# Which thickness of a film with (010) faces gives the wanted mean nearest-neighbour distance for Cd4Te3Se (Cm)

This search looks for the thickness of a film with (010) faces that gives Cd4Te3Se (Cm) a mean nearest-neighbour distance of 2.7404 Å. The tolerance is 0.0010 Å. Each run uses MACE-MPA-0 in MACE 0.3.16. Settings are fixed in advance. They are 4.6, 6.9, 9.2 and 11.5 Å, and runs are possible at these only.

A first calculation at 11.5 Å gives 2.7532 Å.

The first run used the setting at one end of the range. Its value was too high. Only settings on one side remain. The next run uses 9.2 Å. It gives 2.7434 Å.

The change helped but was not enough. A run further on, at 4.6 Å, gives 2.7076 Å.

The target falls between the values at 4.6 Å and 9.2 Å. The next run goes in between, at 6.9 Å. The result is 2.7404 Å.

That is close enough to 2.7404 Å. No further runs are needed.

This table repeats each run described above. The rows keep the original order.

| thickness (Å) | mean nearest-neighbour distance (Å) |
|---|---|
| 11.5 | 2.7532 |
| 9.2 | 2.7434 |
| 4.6 | 2.7076 |
| 6.9 | 2.7404 |